**Candidates for a given estimated Vickers hardness from crystals that contain aluminium**

This search covers 12 crystals that contain aluminium. The target is an estimated Vickers hardness of 10.4 GPa, within 0.3 GPa. PET-OMAD-S calculations in UPET are run for one candidate at a time. For each candidate, the formation energy is already available from earlier calculations. These values are collected in the following table.

| candidate | formation energy (eV/atom) |
|---|---|
| Al3BN4 (P-43m) | −1.239 |
| Al3GaAs2P2 (Pm) | −0.462 |
| Al3GaPN3 (P3m1) | −0.839 |
| Al4GaIn3As2P6 (Cm) | −0.369 |
| Al2GaIn2Sb5 (Cm) | −0.094 |
| Al3InP4 (P-43m) | −0.468 |
| Al5InSb5As (Cm) | −0.144 |
| Al2GaIn3N6 (P31m) | −0.512 |
| Al6SbAs2P3 (P3m1) | −0.411 |
| Al2InAsN2 (I-4m2) | −0.428 |
| Al2SbAs (Pmc2_1) | −0.255 |
| AlGa2InSb3As (Cm) | −0.119 |

Earlier results indicate a rule for crystals that contain aluminium. Those with a higher formation energy mostly show a lower estimated Vickers hardness. The search relies on this rule.

1. First, Al2GaIn2Sb5 is calculated. The result is 3.5 GPa.
2. Too low, so we move to a lower formation energy. The candidate is Al3GaAs2P2, at −0.462 eV/atom. The calculation yields 5.9 GPa.
3. The target is estimated at a formation energy of about −1.152 eV/atom by a straight line through the last two points, and Al3BN4, with −1.239 eV/atom, is the closest remaining choice. It gives 24.0 GPa.
4. Too high, so we move to a higher formation energy. The candidate is Al3InP4, at −0.468 eV/atom. The calculation yields 5.7 GPa.
5. The target is higher than this result. A candidate with a lower formation energy is therefore chosen. Al3GaPN3, at −0.839 eV/atom, gives 10.9 GPa.
6. This is too high. A crystal with a higher formation energy is next: Al2GaIn3N6, with −0.512 eV/atom. It gives 10.4 GPa.

This crystal meets the requirement. The search ends after six runs.